Calculations with PBEsol in GPAW are made for one candidate at a time to find which of 11 films that contain sulfur has an ionisation energy of 6.1 eV to within 0.1 eV. The geometries were taken from a previous relaxation with PBE. Starting point: band gap per candidate, from earlier calculations.

<table>
<tr><th>candidate</th><th>crystal structure</th><th>film</th><th>band gap (eV)</th></tr>
<tr><td>MnCdS2(100)</td><td>Pmn2_1</td><td>6.1 Å</td><td>0.63</td></tr>
<tr><td>BeCd2Se2S(010)</td><td>Imm2</td><td>12.3 Å</td><td>1.35</td></tr>
<tr><td>CaBe2CS(11-20)</td><td>P3m1</td><td>5.1 Å</td><td>1.23</td></tr>
<tr><td>LiNbS3(11-20)</td><td>R3c</td><td>12.6 Å</td><td>0.91</td></tr>
<tr><td>Be2Cd2TeS3(11-20)</td><td>P3m1</td><td>7.8 Å</td><td>1.68</td></tr>
<tr><td>PtS(101)</td><td>P4_2/mmc</td><td>12.2 Å</td><td>0.34</td></tr>
<tr><td>In2S3(0001)</td><td>R-3c</td><td>8.9 Å</td><td>1.70</td></tr>
<tr><td>MgS(001)</td><td>rock salt</td><td>7.8 Å</td><td>2.71</td></tr>
<tr><td>Zn2Cd3S5(010)</td><td>Cm</td><td>8.1 Å</td><td>1.84</td></tr>
<tr><td>Pb3SeS2(100)</td><td>C2/m</td><td>19.3 Å</td><td>0.39</td></tr>
<tr><td>Zn3Se2S(11-20)</td><td>P3m1</td><td>6.0 Å</td><td>2.08</td></tr>
</table>

Earlier results for films that contain sulfur show that those with a larger band gap mostly have a higher ionisation energy. This guides the choice of candidates.

Starting with PtS(101), the calculated ionisation energy is 5.4 eV. The result is too low. LiNbS3(11-20), with a larger band gap (0.91 eV), follows and gives 6.1 eV. This crystal meets the target, and no further candidates need to be checked.